**Picking a crystal by its electron affinity from films that contain tellurium**

Which of 10 films that contain tellurium has an electron affinity of 3.42 eV, within 0.03 eV? I calculate the electron affinity with PBE+D3(BJ) in SIESTA 5.4.2, one candidate at a time. Before these calculations, I relaxed the crystal structures with a different method, PBE. Before starting, I list the band gap of the candidates, which earlier calculations have already provided.

| candidate | crystal structure | film | band gap (eV) |
|---|---|---|---|
| ZnCd2Te3(100) | I-4m2 | 9.1 Å | 1.62 |
| Sb4Te5Se(010) | Cm | 8.5 Å | 0.91 |
| B2Te5(100) | I4/m | 8.0 Å | 0.86 |
| LiInTe2(11-20) | P3m1 | 9.2 Å | 1.11 |
| ZnCdTe2(11-20) | P3m1 | 6.8 Å | 2.15 |
| Zn4CdTeS4(11-20) | R3m | 8.0 Å | 1.93 |
| MgHgTeSe(11-20) | R3m | 9.0 Å | 1.64 |
| Ga2TeS2(100) | I4_1md | 14.5 Å | 1.79 |
| BeCdTeSe(11-20) | P3m1 | 10.4 Å | 1.83 |
| Mg2ZnTe2S(11-20) | P3m1 | 4.3 Å | 2.74 |

Earlier results for films that contain tellurium show that those with a larger band gap mostly have a smaller electron affinity. I use this to choose the next candidate. Starting with B2Te5(100), I find 3.99 eV. This is too high, so I take a crystal with a larger band gap next: Ga2TeS2(100), whose band gap is 1.79 eV. It gives 3.42 eV. It matches the target of 3.42 eV within the tolerance, so this is the crystal I was looking for.